Searching silicon-doped crystals for a crystal with the maximum gap near the Fermi level I need

Here 13 silicon-doped crystals are screened for a maximum gap near the Fermi level of 1.39 eV, with a tolerance of 0.10 eV, by calculating one candidate after the other with PBEsol in VASP.

The table below lists the distance to the site's neighbours for each candidate, taken from earlier calculations.

| candidate | crystal structure | defect | mean distance to neighbours (Å) |
|---|---|---|---|
| Li2BiAsO6 | R3 | Si-doped, cell of 40 atoms | 1.800 |
| Ga3AlN4 | Pm | Si-doped, cell of 32 atoms | 1.781 |
| BN | Cmc2_1 | Si-doped, +1.6% biaxial strain in the (11-20) plane, cell of 32 atoms | 1.841 |
| AlGaIn4As2P4 | C222 | Si-doped, cell of 24 atoms | 2.558 |
| Sr2TaAlO6 | C2/m | Si-doped, cell of 40 atoms | 1.819 |
| InPS4 | I-4 | Si-doped, cell of 30 atoms | 2.155 |
| BiVO4 | I4_1/a | Si-doped, cell of 24 atoms | 2.127 |
| AlCuCl4 | P-42c | Si-doped, cell of 24 atoms | 2.210 |
| AlB2N3 | I-4m2 | Si-doped, cell of 30 atoms | 1.751 |
| AlGaO3 | R3 | Si-doped, cell of 40 atoms | 1.827 |
| Al2CdS4 | I-4 | Si-doped, cell of 35 atoms | 2.183 |
| AlN | R3m | Si-doped, +2.25% biaxial strain in the (111) plane, cell of 32 atoms | 1.803 |
| Al2Ga4As3P3 | P3m1 | Si-doped, cell of 36 atoms | 2.402 |

Among silicon-doped crystals, earlier results indicate that a larger distance to the site's neighbours usually goes with a smaller maximum gap near the Fermi level. That trend is used to guide the search.

First up is Si-doped Ga3AlN4, with a result of 2.48 eV.

Being too high, this calls for a candidate with a distance to the site's neighbours that is larger. Si-doped BiVO4, at 2.127 Å, gives 1.48 eV.

Since this meets the target value 1.39 eV, the search is finished.